Finding the biaxial strain in the (100) plane that gives GeO2 (rutile) a chosen minimum direct gap

Calculations with HSE06@PBE in GPAW seek the biaxial strain in the (100) plane at which the minimum direct gap of GeO2 (rutile) equals 2.79 eV, within 0.03 eV. The geometries come from an earlier relaxation with PBE. Calculations are available only at -1, 0, +1 and +2 %.

The first run is made at 0 %. The result is 2.96 eV. The value is above the target. The direction is not yet known, so a second run follows at -1 %. The result is 3.16 eV. A linear estimate from the last two runs puts the target near +0.8 %. The closest setting is +1 %, which gives 2.77 eV. The value is within the tolerance of the target, so the search stopped.